For SiGe (zinc blende), we search for the pressure that gives an elastic constant C11 of 159.03 GPa, with a tolerance of 1.00 GPa. The calculations use PBEsol in Quantum ESPRESSO 7.5. Calculations are limited to this set: 0, 1.5, 3, 4.5 and 6 GPa.

The first setting is 1.5 GPa, which gives 145.10 GPa. The value is below the target, but from a single run we cannot tell the direction. A second run at 3 GPa gives 151.83 GPa. Fitting a straight line to the last two points gives about 4.6 GPa. The closest setting we can use is 4.5 GPa, with a result of 158.34 GPa. That falls within the tolerance, so the search is finished.